**A search among crystals that contain silver for a prescribed band gap**

Among 13 crystals that contain silver, we seek one with a band gap of 3.9 eV to within 0.1 eV, calculating the band gap with r2SCANh in VASP for one candidate at a time. The geometries used here were obtained from earlier relaxations with PBEsol.

For each candidate, the mean atomic mass is available in advance and is shown below.

| candidate | structure | mean atomic mass (u) |
|---|---|---|
| CuAgB2H8 | P3m1 | 16.8 |
| ScAgTeS | Pmm2 | 78.1 |
| K4AgAuP2 | Cm | 65.4 |
| InAgS2 | I-42d | 71.7 |
| ScAgF4 | P4/mmm | 38.1 |
| K5AgTe3 | P-62m | 76.2 |
| TiAg4Se2S2 | Fmm2 | 77.9 |
| TiAg4Se2S2 | P-42_1m | 77.9 |
| NaAgB2H8 | P3m1 | 13.4 |
| Na2ScAgF6 | Fm-3m | 31.3 |
| TiAg4Se4 | I-42m | 88.4 |
| TiAg4S4 | I-42m | 67.5 |
| KAgB2H8 | P3m1 | 14.7 |

Previous results for crystals that contain silver reveal an inverse correlation: those with a higher mean atomic mass mostly exhibit a smaller band gap. This informs the order of evaluation. We begin with TiAg4Se2S2 (P-42_1m), for which the band gap is 2.1 eV. The result is below the target, so ScAgF4, with a lower mean atomic mass of 38.1 u, is calculated next and gives 3.9 eV. The target is reproduced within the tolerance, and this crystal is accordingly selected.